At which biaxial strain in the (001) plane does the mean nearest-neighbour distance of MgZn2CdS4 (Pm) come to 2.385 Å, within 0.001 Å? To answer this, PBE calculations are run in VASP at several settings. No run can be made at settings other than -1.5, 0, +1.5 and +3 %.

Starting at 0 %, the calculation returns 2.394 Å. The next setting follows from the fact that stretching a crystal usually moves its atoms apart. Since the value so far is too high, the run is made at -1.5 %, and the result is 2.385 Å. The search is complete after two runs, because this value is within the tolerance.